## Finding the biaxial strain in the (001) plane that gives Mg2ZnO3 (I4/mmm) the wanted density

For Mg2ZnO3 (I4/mmm), we look for the biaxial strain in the (001) plane at which the density comes to 4.757 g/cm³, allowing 0.009 g/cm³ either way. We use rigid-ion Morse in LAMMPS 22 Jul 2025 for each calculation. Only the settings -0.75, 0, +0.75 and +1.5 % can be used for the runs, so we have to pick from this list.

The calculation at 0 % comes first and gives 4.785 g/cm³.

The current result is too high. We can use what we know, namely that stretching a crystal usually lowers its density, to pick +0.75 % as the next setting. It gives 4.739 g/cm³.

Between 0 % and +0.75 % there are no other settings to try, and the target of 4.757 g/cm³ falls between their results. Neither result is within the tolerance, though. The best we have is +0.75 %, at 4.739 g/cm³. A straight-line estimate puts the target at about +0.46 %.